The hunt through crystals of four elements for a given mean nearest-neighbour distance

One by one, 15 crystals of four elements can be calculated with MACE-MPA-0 in MACE 0.3.16. The question is which of them has a mean nearest-neighbour distance of 2.183 Å, within 0.020 Å.

We already have the mean atomic mass of each crystal, as listed here.

```
candidate,mean atomic mass (u)
HfMo5CN5 (P3m1),61.69
LuAl2BO6 (R32),33.57
LaLuSc2O6 (I-42m),49.98
FeCoW2O8 (P2),50.87
Ba2Zr3SnO9 (P4/mmm),54.07
CrWMo2B16 (P-1),30.03
TaNbMoC3 (I4mm),67.64
Ba2Tl2CuO6 (I4/mmm),76.63
LaAgTeO (P3m1),97.59
Hf3Sn3P5N3 (P-6),77.75
ZnGa2GeO6 (P4/mmm),37.34
Mn6GePbC2 (P4/mmm),63.35
Zr2TiMo2N5 (R-3m),49.23
KYSn2O6 (Amm2),46.14
Sr2LaTaN4 (C2/m),68.89
```

Earlier results for crystals of four elements show that those with a higher mean atomic mass mostly have a larger mean nearest-neighbour distance. This guides the choice of the next candidate.

The first candidate is Sr2LaTaN4, with a mean nearest-neighbour distance of 2.311 Å. The value is above the target, so the next choice is HfMo5CN5, with a lower mean atomic mass of 61.69 u, and it gives 2.195 Å. The value lies within the tolerance, which makes this crystal the answer to the search.